The question is which of 13 crystals of space group Imm2 reaches a maximum zone-centre phonon frequency without LO shift of 723.6 cm⁻¹, within 20.0 cm⁻¹. Candidates are calculated one after another using SevenNet-l3i5 in SevenNet 0.13.0.

The table gives the mean atomic mass of each candidate, known in advance.

| candidate | mean atomic mass (u) |
|---|---|
| CdHg4S5 | 108 |
| Nb2AsP | 73 |
| Al2Ga2InAs5 | 68 |
| ScAl2GaO6 | 26 |
| Al5Sb2As2P | 56 |
| TiNbVN3 | 39 |
| Mg2Hg3S5 | 81 |
| Ga3Sb2P | 81 |
| SrCaNb2O6 | 41 |
| GaIn2As3 | 87 |
| BaSrRu2O6 | 52 |
| Ga2In3As5 | 86 |
| ZrHfCrN3 | 61 |

Among crystals of space group Imm2, a higher mean atomic mass has mostly gone with a lower maximum zone-centre phonon frequency without LO shift in earlier results, so that guides which candidate to try.

Starting with BaSrRu2O6: 542.1 cm⁻¹. Since the value is too low, ScAl2GaO6 is tried next for its lower mean atomic mass of 26 u. It gives 735.1 cm⁻¹. That matches the target of 723.6 cm⁻¹ within the tolerance. Search done after two runs.